### Finding the strain along [0001] under uniaxial stress that gives ScAl3O6 (R3) a chosen density

For ScAl3O6 (R3), we look for the strain along [0001] under uniaxial stress that gives a density of 3.889 g/cm³, to within 0.006 g/cm³. Each run is a MACE-MPA-0 calculation in MACE. Only the settings 0, +1.2, +2.4 and +3.6 % are open to calculation, and no values in between can be tried.

At +3.6 %, the starting point, the result is 3.815 g/cm³. So far the value is too low. Physics gives a clear hint here: stretching a crystal usually lowers its density. Following that hint, we move to +2.4 % and obtain 3.844 g/cm³. The last two points, joined by a straight line, reach the target at about +0.5 %. At 0 %, the nearest setting, the result is 3.901 g/cm³. The target is caught between 0 % and +2.4 %. A run at +1.2 %, in between, gives 3.873 g/cm³. No available setting meets the tolerance. The neighbours 0 % and +1.2 % bracket 3.889 g/cm³, yet both miss it by too much. The best we can offer is 0 %, which gives 3.901 g/cm³. Interpolating linearly between them puts the target at roughly +0.5 %.